We searched 14 crystals that contain germanium for a crystal whose density equals 4.7 g/cm³ to within 0.2 g/cm³, calculating one candidate at a time with WC in SIESTA 5.4.2. The search was guided by the known mean atomic mass of each candidate, given in the table below.

```
candidate     structure  mean atomic mass (u)
ZrHfCo4SiGe3       Amm2                 75.14
Si3Ge             P-4m2                 39.22
Si11Ge             P3m1                 31.80
Ge5Sn2S7           C2/m                 58.93
GeSnTeSe            R3m                 99.48
Si9Ge               R3m                 32.54
Si2Ge2SnC          Imm2                 55.36
Ge2SiN4             R3m                 32.77
Ge6TeSe5           C2/m                 79.85
Cd2SiGeAs4          I-4                 78.15
LiGeBO4             I-4                 22.05
TaGePbBiO6        F-43m                 76.58
ZrTi3Si2Ge2        Pmm2                 54.53
Mg2Ge5SnO8           Pm                 41.15
```

Candidates were selected using the trend found earlier for crystals that contain germanium: a higher mean atomic mass mostly came with a higher density.

A first calculation for GeSnTeSe yielded a density of 6.1 g/cm³.

The next candidate, Ge6TeSe5, was chosen for its lower mean atomic mass of 79.85 u, because the previous value was too high. It gave 5.7 g/cm³.

A straight line through the last two results placed the target at a mean atomic mass of about 30.77 u. Of the remaining candidates, Si11Ge came closest (31.80 u) and gave 2.6 g/cm³.

The straight line through the previous two results reached the target at a mean atomic mass of about 64.35 u. Among those left, Ge5Sn2S7 was nearest, at 58.93 u, and its result was 4.6 g/cm³.

This crystal was therefore the one sought, and the search ended.